Finding the strain along [001] under uniaxial stress at which MnFeNi (I4mm) reaches a set mean nearest-neighbour distance

Question: which strain along [001] under uniaxial stress gives MnFeNi (I4mm) a mean nearest-neighbour distance of 2.444 Å, within 0.001 Å? It is answered by runs with PBE in the unnamed plane-wave code. The setting must be one of 0, +0.75, +1.5 and +2.25 %, as no other runs are possible.

To begin, +0.75 % is tried, giving 2.439 Å. Too low so far. A second run at +1.5 %, needed to see the direction, gives 2.434 Å. A straight line through the last two runs reaches the target at about 0.00 %. The nearest available setting is 0 %, which gives 2.444 Å. That result is close enough to the target of 2.444 Å, and the search stops after three runs.